At which strain along [11-20] under uniaxial stress does the volume per atom of Al2InN3 (P3m1) reach 12.47 Å³? We allow a tolerance of 0.01 Å³ and find the answer with PBE calculations in VASP. Only the following settings are open to us for calculations: 0, +1, +2 and +3 %. Any answer must come from one of these.

The search starts at +1 %, where the result is 12.41 Å³.
At this point the result is too low. Here a basic fact helps us: stretching a crystal usually gives it more volume. Following it, we choose +2 % for the next run and obtain 12.47 Å³.
That result lies within the tolerance, and we can stop here. The search took two runs.